Which of 10 crystals that contain silver has a mean nearest-neighbour distance of 2.556 Å within 0.020 Å? Candidates are calculated one at a time with LDA in SIESTA 5.4.2.

The mean atomic mass of each candidate is already known and is listed below.

```json
[
  {"candidate": "NaNbAg2Te4", "structure": "I-42m", "mean atomic mass (u)": 105},
  {"candidate": "AgAu3", "structure": "Cu3Au type", "mean atomic mass (u)": 175},
  {"candidate": "ScAg4", "structure": "I4/m", "mean atomic mass (u)": 95},
  {"candidate": "AgPtMo2", "structure": "Pmm2", "mean atomic mass (u)": 124},
  {"candidate": "Al4CoNi2Ag", "structure": "P4/mmm", "mean atomic mass (u)": 49},
  {"candidate": "CuAgRu", "structure": "P3m1", "mean atomic mass (u)": 91},
  {"candidate": "NiAgRu2", "structure": "P4/mmm", "mean atomic mass (u)": 92},
  {"candidate": "CuAgN", "structure": "P-6m2", "mean atomic mass (u)": 62},
  {"candidate": "Ag5PdSn2", "structure": "Pmm2", "mean atomic mass (u)": 110},
  {"candidate": "AlAgSe2", "structure": "I-42d", "mean atomic mass (u)": 73}
]
```

Among crystals that contain silver, mean atomic mass and mean nearest-neighbour distance mostly rise together in earlier results: a higher mean atomic mass goes with a larger mean nearest-neighbour distance. The search uses this. Candidate 1: NaNbAg2Te4. Result: 2.692 Å. The last value is too high. Moving to a lower mean atomic mass, the next candidate is NiAgRu2, with 92 u. It gives 2.567 Å. This crystal meets the target of 2.556 Å within tolerance. The search ends after two runs.